# Screening of crystals of space group I4/mmm for effective electron mass

This memo describes a search among 12 crystals of space group I4/mmm for one with an effective electron mass of 0.97 mₑ, within 0.03 mₑ. Candidates are calculated one by one with r2SCAN in VASP. Structural relaxation was carried out in advance with PBEsol, not with the method used for the values reported here. Values of the band gap from earlier calculations are available for all candidates and are tabulated below.

| candidate | band gap (eV) |
|---|---|
| Na2La2Ti3O10 | 2.544 |
| Pb3Te2S | 0.454 |
| Li3AsO4 | 1.931 |
| Li2PtH4 | 2.158 |
| Ba3Zr2O7 | 3.725 |
| Pb5Te4S | 0.562 |
| Li3SbO4 | 2.456 |
| Sc2SeO2 | 1.583 |
| Li3PO4 | 3.204 |
| K2Na2Cl2O | 1.558 |
| KNa5Au2O2 | 1.203 |
| K5NaAu2O2 | 0.900 |

For crystals of space group I4/mmm, earlier results indicate that the effective electron mass is mostly larger where the band gap is larger. This trend is used to select the next candidate.

Starting with KNa5Au2O2, the calculation yields an effective electron mass of 0.30 mₑ. With the result too low, a candidate with a larger band gap is selected, namely Li3AsO4 at 1.931 eV. It yields 0.98 mₑ. This is the crystal in question, and no further candidates are examined.